The aim is a crystal with a density of 5.005 g/cm³, within 0.200 g/cm³, chosen from 12 crystals of three elements. Candidates are calculated one by one with r2SCAN+D3(BJ) in VASP.

Each candidate comes with a known mean atomic mass, given in this table.

<table>
<tr><th>candidate</th><th>structure</th><th>mean atomic mass (u)</th></tr>
<tr><td>W2Se3S</td><td>Pmc2_1</td><td>106</td></tr>
<tr><td>Mo2SeS3</td><td>P-3m1</td><td>61</td></tr>
<tr><td>Sn3Se4S2</td><td>C2/m</td><td>82</td></tr>
<tr><td>GaAlN2</td><td>Cm</td><td>31</td></tr>
<tr><td>In2TeSe</td><td>Pmn2_1</td><td>109</td></tr>
<tr><td>Sn4TeS7</td><td>P3m1</td><td>69</td></tr>
<tr><td>GeSnSe4</td><td>P-3m1</td><td>85</td></tr>
<tr><td>In5BiS9</td><td>Cm</td><td>71</td></tr>
<tr><td>AlIn3As4</td><td>R3m</td><td>84</td></tr>
<tr><td>In2PTe</td><td>Imma</td><td>97</td></tr>
<tr><td>W2TeSe3</td><td>C2/m</td><td>122</td></tr>
<tr><td>NbVSe4</td><td>R3m</td><td>77</td></tr>
</table>

Among crystals of three elements, a higher mean atomic mass has mostly gone with a higher density in earlier results, so I let that steer the search.

I start with GeSnSe4, whose density comes out at 5.716 g/cm³.

Since the value lies above the target, I choose a crystal with a lower mean atomic mass. This is In5BiS9 (71 u), which gives 5.112 g/cm³.

That meets the target 5.005 g/cm³ within the tolerance, so the search ends with this crystal.